## Finding the biaxial strain in the (001) plane that gives InP (zinc blende) a chosen in-plane stress

The task is to find the biaxial strain in the (001) plane that brings the in-plane stress of InP (zinc blende) to 1.1 GPa, within 0.2 GPa. Each run is a PBE calculation in CP2K 2026.2. Runs are available only at -2, -1, +1 and +2 %.

The starting point is −1 %. There the value is −0.9 GPa. So far the value is too low. We know that more stretching needs more tensile stress. The search therefore moves to +2 %. The result is 1.6 GPa. Fitting a straight line to the last two runs gives about +1.4 %. So the next run is at +1 %. It gives 0.8 GPa. +1 % and +2 % are neighbouring settings. The target of 1.1 GPa lies between their results. Neither result is within the tolerance. The closest run is +1 %, at 0.8 GPa. A straight line between the two results reaches the target at about +1.4 %.